This search concerns SiSn2Pb (R3m): which strain along [0001] under uniaxial stress gives a mean nearest-neighbour distance of 2.676 Å, within 0.001 Å? Each run is an r2SCAN calculation in VASP. The settings available for the runs are -2, -1, 0, +1 and +2 %, and no others.

The search opens with a run at 0 %, which gives 2.688 Å. The current value is too high. From physics, stretching a crystal usually moves its atoms apart. That points us to -2 %, and the run gives 2.676 Å. That is within the tolerance, and the search ends after two runs.